## Finding the strain along [001] under uniaxial stress that gives KNaZn2F6 (Fm-3m) a target transverse strain

We want to find the strain along [001] under uniaxial stress at which KNaZn2F6 (Fm-3m) has a transverse strain of -0.37 %, to within 0.08 %, using PBE in VASP 6.6.1. The calculations can only be carried out at -3, -1.5, +1.5 and +3 %, so the answer has to come from among these settings.

A first run at -3 % comes out at 0.87 %. Our current value is too high. Physics points the way here: a crystal that is stretched in one direction usually shrinks across it. Following that, we moved to -1.5 % and obtained 0.42 %.

A linear estimate based on the last two runs suggests about +1.1 %, so the next run is at +1.5 %, which comes out at -0.39 %. That is close enough to the target of -0.37 %, and no further runs are needed.